# Finding the biaxial strain in the (10-10) plane that gives Co3PdSi4 (R3) a chosen mean nearest-neighbour distance

Here we look for the biaxial strain in the (10-10) plane at which the mean nearest-neighbour distance of Co3PdSi4 (R3) equals 2.3366 Å, within 0.0010 Å, based on PET-OMat-S calculations in UPET. Runs are available only at the following settings: -2, -1, 0, +1 and +2 %.

A first run at −2 % yields 2.3266 Å.

At this point the value is too low. We know that stretching a crystal usually moves its atoms apart. Following that, the next choice is 0 %, and the result is 2.3445 Å.

A linear estimate from the last two runs points to about −0.9 %. The run is made at −1 %, the nearest available setting, and yields 2.3370 Å.

The result lies within the tolerance, and the search is finished.

Here is the full list of runs, kept in the order in which they were made.

```
strain (%)	mean nearest-neighbour distance (Å)
-2	2.3266
0	2.3445
-1	2.3370
```